# Tuning the minimum direct gap of K2HfF6 (C2/c) by biaxial strain in the (001) plane

The question is: what biaxial strain in the (001) plane brings the minimum direct gap of K2HfF6 (C2/c) to 6.89 eV, to within 0.01 eV? The calculations use PBEsol in Quantum ESPRESSO 7.5. Runs can be done at -1, 0, +1 and +2 %, and at no other setting.

Run 1 is at 0 % and gives 6.69 eV. Too low. A single run does not say which way to change the setting, so the next run is at +1 %. It gives 6.72 eV. The result moved toward the target but did not reach it. So we go further, to +2 %, and get 6.90 eV. The result meets the target of 6.89 eV within the tolerance. The search stops here.